Setting the transverse strain of ZrI4 (P2/c) by strain along [100] under uniaxial stress

Target: a transverse strain of 0.59 % for ZrI4 (P2/c), within 0.08 %. Setting: strain along [100] under uniaxial stress. Method: PBE+D3(BJ) in GPAW 26.7.0. Runs can be done only at -2.4, -1.2, +1.2 and +2.4 %, and at no other settings.

The search opens with a run at +1.2 %. The result is -0.30 %. So far the result is too low, and a crystal that is stretched in one direction usually shrinks across it. That points to -1.2 %, and the run there gives 0.34 %.

Using a straight line through the two latest runs, the estimate is about -2.1 %. The nearest setting available is -2.4 %. Result: 0.75 %. The target of 0.59 % lies between what -2.4 % and -1.2 % give, and those two are neighbours, so no setting remains to try. Neither result is within tolerance. The best available is -2.4 % with 0.75 %, and linear interpolation suggests about -1.9 %.